Which pressure gives WSi2 (I4/mmm) a lattice parameter a of 3.1803 Å, within 0.0010 Å? Runs with MACE-MPA-0 in MACE 0.3.16 settle it. Runs can be done only at 0, 2, 4, 6 and 8 GPa.

A first calculation at 0 GPa yields 3.2078 Å. The current result is too high. Because pressure usually shortens the lattice parameters, the step goes to 4 GPa. It gives 3.1936 Å.

A straight line through the last two results points to roughly 7.7 GPa. We take 8 GPa, the nearest setting available, and get 3.1800 Å. The result is close enough to 3.1803 Å, and the search ends here.